This search examines 9 crystals of two elements for a longitudinal speed of sound of 4.1 km/s, with a tolerance of 0.1 km/s. Each candidate is calculated individually with BLYP+D3(BJ), using SIESTA.

The following table gives the known mean atomic mass for every candidate.

```
candidate     structure  mean atomic mass (u)
Mg2Si      antifluorite                    26
ZnTe             P6_222                    96
Sr2Si      antifluorite                    68
Mg3Bi2            P-3m1                    98
HgTe             P3_221                   164
Ba2Si      antifluorite                   101
Mg3As2            P-3m1                    45
MgTe          rock salt                    76
Mg3Sb2            P-3m1                    63
```

The choice of candidates is guided by earlier results for crystals of two elements, in which a higher mean atomic mass mostly accompanies a lower longitudinal speed of sound.

1. The search begins with Mg3As2, which gives 5.4 km/s.
2. As the result exceeds the target, the next candidate should have a higher mean atomic mass. MgTe, at 76 u, is chosen and yields 4.7 km/s.
3. The last two results, joined by a straight line, point to a mean atomic mass of about 103 u. Calculation for the nearest remaining candidate, Ba2Si with 101 u, returns 3.1 km/s.
4. According to a linear estimate based on the last two results, the target corresponds to a mean atomic mass of about 85 u. ZnTe, at 96 u, is the closest candidate remaining and gives 4.1 km/s.

This crystal therefore meets the target of 4.1 km/s, and the search concludes after four runs.